This search goes through 13 films that contain magnesium looking for a work function of 4.10 eV, within 0.05 eV. We run PBEsol in GPAW on one candidate at a time. We already have the mean nearest-neighbour distance for all candidates from earlier work, as follows.

```
candidate          crystal structure                     film  mean nearest-neighbour distance (Å)
Ca5Mg2(110)                        –  14 Å, Mg at the surface                               3.4310
MgCuSn(110)             half-Heusler                    6.5 Å                               2.6220
MgTi(110)                  CsCl type                    9.4 Å                               2.7550
MgSc2Al(110)                 Heusler                    9.7 Å                               2.9419
MgAu(110)                  CsCl type                    6.9 Å                               2.7848
MgAlTlCu(001)                      –   7 Å, Tl at the surface                               2.6383
Ca2MgScSi2(11-20)                  –   9 Å, Sc at the surface                               2.7786
MgPd3(111)                Cu3Au type                    9.0 Å                               2.7394
MgPb(100)                       Pmma                   10.7 Å                               3.1409
BaMgGe(100)                   P4/nmm                    9.3 Å                               2.9347
Mg3Mn3Ir2(0001)                    –   8 Å, Mg at the surface                               2.4430
MgCoF4(010)                     Cmmm                   13.2 Å                               1.9776
Mg2Zn3(10-10)                      –  11 Å, Mg at the surface                               2.5860
```

In earlier results for films that contain magnesium, those with a larger mean nearest-neighbour distance have tended to show a smaller work function, and we use that to choose the next candidate.

1. Starting with MgCuSn(110), we get a work function of 4.21 eV.
2. Too high. Going to a larger mean nearest-neighbour distance, we tried MgAlTlCu(001) (2.6383 Å) and got 4.20 eV.
3. The result is above the target, so the next pick has a larger mean nearest-neighbour distance. That is MgPd3(111), with 2.7394 Å, and it gives 4.63 eV.
4. For MgPd3(111) the result moved away from the target, which shows that the mean nearest-neighbour distance alone does not settle it. The search continues. To bring the value down to the target, we chose a crystal with a larger mean nearest-neighbour distance, namely MgSc2Al(110) at 2.9419 Å. The result is 4.08 eV.

That matches the target of 4.10 eV, so this crystal is our answer and the search is done.